Using PBEsol in GPAW 26.7.0, we calculate the Debye temperature of 11 crystals of three elements one by one until a value of 820.43 K, within 10.00 K, is found.

The table below gives the mean atomic mass of each candidate, which is known beforehand.

<table>
<tr><th>candidate</th><th>mean atomic mass (u)</th></tr>
<tr><td>TiAlNi2 (Heusler)</td><td>48</td></tr>
<tr><td>MgAgF3 (cubic perovskite)</td><td>38</td></tr>
<tr><td>K2AgAs (Cmcm)</td><td>65</td></tr>
<tr><td>Ti2CO (R-3m)</td><td>31</td></tr>
<tr><td>Co2NCl (P-4m2)</td><td>42</td></tr>
<tr><td>ZrPtGe (half-Heusler)</td><td>120</td></tr>
<tr><td>AlCuTe2 (Pmn2_1)</td><td>86</td></tr>
<tr><td>Lu2CdS4 (spinel)</td><td>84</td></tr>
<tr><td>AlGaS3 (C2/m)</td><td>39</td></tr>
<tr><td>Al3GaRu2 (C2)</td><td>59</td></tr>
<tr><td>HfGeO3 (cubic perovskite)</td><td>60</td></tr>
</table>

We know from earlier results that, within crystals of three elements, a higher mean atomic mass usually comes with a lower Debye temperature, and we let this guide the choice.

1. For Co2NCl, the first candidate, the calculation yields 342.47 K.
2. This is too low, so the next candidate should have a lower mean atomic mass. We take Ti2CO, with a mean atomic mass of 31 u, and obtain 817.49 K.

This is close enough to the target of 820.43 K, so this is the crystal we set out to find.